We determine the biaxial strain in its plane at which the film height of Sb2Te3 (single layer) reaches 7.31 Å, within 0.02 Å, using PBE calculations in VASP 6.6.1. Calculations are available only at -3, -1.5, 0, +1.5 and +3 %.

The calculation at 0 %, the starting point, gives 7.41 Å. Since the result exceeds the target and the direction of change is not yet known, a second run follows at +1.5 %, yielding 7.30 Å. With this, the search for 7.31 Å is complete after two runs.